## Which biaxial strain in the (0001) plane gives LiGa4Fe6 (R-3m) the volume per atom we want?

The task is to find the biaxial strain in the (0001) plane at which LiGa4Fe6 (R-3m) has a volume per atom of 13.08 Å³, within 0.05 Å³, using MACE-MPA-0 calculations in MACE. Not every setting is open to calculation. Runs can be carried out at -4.5, -3, -1.5 and 0 % only.

The search opens at 0 %, with a result of 13.38 Å³.

The result so far is too high, and physics points the way: stretching a crystal usually gives it more volume. Moving accordingly to -1.5 % gives 13.06 Å³. Close enough: the search is complete.